Calculations with PBEsol, done in VASP, are used to find the strain along [11-20] under uniaxial stress at which the volume per atom of RuMo (WC type) comes to 14.41 Å³, within a tolerance of 0.01 Å³. For reference, the available settings are -2, -1, 0, +1 and +2 %, and no others.

Starting at 0 %, the calculation gives 14.31 Å³. It is known that stretching a crystal usually gives it more volume. With the current value too low, the next setting to try is +1 %, which yields 14.36 Å³.

A straight line through the last two runs reaches the target at about +2.0 %. The nearest available setting is +2 %, which gives 14.41 Å³. This falls within the tolerance, so the search is complete.